The task: find one of 12 crystals that contain bismuth whose shear modulus is 13.33 GPa, within 2.00 GPa. We calculate candidates one by one with PBE in VASP. The table below shows the formation energy for each candidate, taken from earlier calculations.

\begin{tabular}{lr}
\hline
candidate & formation energy (eV/atom) \\
\hline
TaBi2SbO8 (Immm) & -1.67 \\
Sr6BiSbN2 (Fm-3m) & -0.90 \\
HgBi2 (P6/mmm) & 0.05 \\
GaBi (P4/mmm) & 0.08 \\
Al2BiAs (P-4m2) & -0.15 \\
Bi4PClO4 (C2/m) & -0.92 \\
TaPb2BiO6 (R-3) & -1.76 \\
LaScAlBiO6 (R3) & -2.67 \\
RuBiO3 (R3c) & -0.93 \\
K2NbBiO6 (Fm-3m) & -1.82 \\
Al4BiSb3 (P-4m2) & -0.10 \\
GaInBiAs (Pmm2) & -0.08 \\
\hline
\end{tabular}

Earlier results for crystals that contain bismuth show that those with a higher formation energy mostly have a lower shear modulus. We use this to guide the choice.

First we calculate Al2BiAs. We get 29.02 GPa. We need a lower value, so we move to a higher formation energy. GaBi has 0.08 eV/atom and gives 8.23 GPa. The linear estimate gives a formation energy of about 0.02 eV/atom. Of the crystals left, HgBi2 lies nearest, at 0.05 eV/atom. We get 12.77 GPa. That matches the target of 13.33 GPa, and we stop here after three runs.